Finding a crystal with a given mean nearest-neighbour distance among crystals that contain indium

This section searches 14 crystals that contain indium for one with a mean nearest-neighbour distance of 2.776 Å, to within 0.040 Å. Candidates are calculated one at a time with MACE-MPA-0 in MACE. The known values of the mean atomic mass for the candidates are collected in the following table.

| candidate | structure | mean atomic mass (u) |
|---|---|---|
| In4SbAs3 | Cm | 100.7 |
| In3Ru2Pb | Pmma | 125.6 |
| Ga2In2As3P | R3m | 78.1 |
| InFe3Rh4 | Pmmm | 86.7 |
| InB5N6 | Cm | 21.1 |
| Sc6InN7 | Immm | 34.5 |
| In4SbAs3 | P-43m | 100.7 |
| Cs2InCuBr6 | Fm-3m | 92.4 |
| Al3InAsP3 | Amm2 | 45.5 |
| Mn2In3Rh2Sb | Pm | 97.7 |
| In3SbAsP | P3m1 | 95.4 |
| YIn2BN4 | I4/mmm | 48.2 |
| ScZnInO4 | R3m | 41.3 |
| GdSc2InO6 | P-3m1 | 45.8 |

Among crystals that contain indium, earlier results show that those with a higher mean atomic mass mostly also have a larger mean nearest-neighbour distance. This trend guided the choice of candidates. The search begins with Al3InAsP3, for which the calculation gives 2.424 Å. The value falls short of the target, and the search therefore moves to a higher mean atomic mass. For Ga2In2As3P, with a mean atomic mass of 78.1 u, the result is 2.513 Å. Since the result lies below the target, the next candidate should have a higher mean atomic mass. This is In4SbAs3 (Cm), with 100.7 u, and its calculation gives 2.703 Å. With the result too low, In3Ru2Pb is chosen next for its higher mean atomic mass of 125.6 u. It gives 2.783 Å. This value meets the target within the tolerance, so this crystal is the one being looked for.